Suppose we want the density of Mg2ZnO3 (P-3m1) to be 4.785 g/cm³, give or take 0.006 g/cm³. What biaxial strain in the (11-20) plane is needed? Calculations with rigid-ion Morse, using LAMMPS 22 Jul 2025, will tell us. You cannot pick any setting you like, though. A run can be carried out at -1, -0.5, 0, +0.5 and +1 % only.

The first run, at -0.5 %, gives 4.819 g/cm³.

At the moment the value is too high. It helps to recall that stretching a crystal usually lowers its density. Following this, we choose 0 %, and the result is 4.787 g/cm³. This is near enough to 4.785 g/cm³, so we stop after two runs.